We have 13 crystals of space group Pm and want one whose Young's modulus is 142 GPa, give or take 5 GPa. The Young's modulus is calculated with MACE-MPA-0 in MACE 0.3.16, one candidate at a time. Earlier calculations already give the volume per atom of each candidate, listed below.

| candidate | volume per atom (Å³) |
|---|---|
| Ta4NbCr3C4 | 12.455 |
| CoNi2Cu3Sn2 | 13.474 |
| Ga2In2Sb3As | 31.505 |
| NdFe3B4 | 10.709 |
| Co10Ag3Pd | 12.955 |
| Co2NiRuGe4 | 13.944 |
| FeCo2Ni5 | 11.073 |
| Zr3NiSi4 | 16.442 |
| Be2Al3GaO8 | 10.883 |
| Co3PdSi2Ge2 | 13.187 |
| NaLiSc2Hf4O12 | 11.915 |
| CoNiPd2Si2Ge2 | 14.114 |
| Zr2Ti2Si3Ge | 16.477 |

Earlier results for crystals of space group Pm show that those with a larger volume per atom mostly have a lower Young's modulus. We use this to guide the choice.

1. Starting with NdFe3B4, we get a Young's modulus of 213 GPa.
2. That is too high, so we moved to a crystal with a larger volume per atom: Zr3NiSi4, at 16.442 Å³. It gives 143 GPa.

This is the one we were looking for, found after two runs.